Question: which of 10 crystals that contain boron has a minimum direct gap of 7.414 eV, within 0.200 eV? Method: PBE0 in PySCF 2.15.1, one candidate per run. The crystal structures had been relaxed with PBEsol before these calculations. Each candidate is listed below with its mean atomic mass, which is already known.

\begin{tabular}{lrr}
\hline
candidate & structure & mean atomic mass (u) \\
\hline
BN & zinc blende & 12 \\
AlBSbP & P3m1 & 48 \\
ScAlBN3 & P3m1 & 21 \\
B2SbAs & P-4m2 & 55 \\
B2SbAs & P3m1 & 55 \\
AlBN2 & P3m1 & 16 \\
GaBN2 & P3m1 & 27 \\
BSb & zinc blende & 66 \\
BP & zinc blende & 21 \\
ScInBN3 & P3m1 & 35 \\
\hline
\end{tabular}

Earlier results for crystals that contain boron show that a higher mean atomic mass mostly goes with a smaller minimum direct gap. This guides the choice of candidates.

1. BN is calculated first. It gives 11.305 eV.
2. Above the target. The search turns to ScInBN3, whose mean atomic mass is 35 u, a higher value. Its result is 3.313 eV.
3. Below the target. The search turns to AlBN2, whose mean atomic mass is 16 u, a lower value. Its result is 7.341 eV.

This crystal is the match. The search took three runs.